A minimum direct gap of 3.875 eV, to within 0.100 eV, is sought among 11 crystals that contain gallium. One candidate at a time is calculated with revPBE in FLEUR. All crystal structures had first been relaxed with PBEsol before the values were calculated. Known values of the mean atomic mass are given for all candidates in the following table.

```
candidate           mean atomic mass (u)
YGa3N4 (P3m1)                      44.26
SrGaSnH (P3m1)                     69.27
AlGaB2N4 (P3m1)                    21.79
SrGaSiH (P3m1)                     46.61
Al2GaInN4 (P4/mmm)                 36.82
Al2Ga3InN6 (P3m1)                  38.50
GaAs (zinc blende)                 72.32
La2ScGaO6 (Fm-3m)                  48.85
GaCuSe2 (I-42d)                    72.80
Ga3AlN4 (P3m1)                     36.52
SrGaGeH (P3m1)                     57.75
```

In earlier results for crystals that contain gallium, the mean atomic mass and the minimum direct gap mostly change in opposite directions: a higher mean atomic mass is accompanied by a smaller minimum direct gap. The choice of candidates follows this trend. The search is begun with Ga3AlN4, for which 2.397 eV is obtained. The value falls short of the target. Next, AlGaB2N4 is chosen for its lower mean atomic mass (21.79 u), and 3.830 eV is obtained. This crystal is accordingly taken as the one that was looked for, and no further crystals are examined.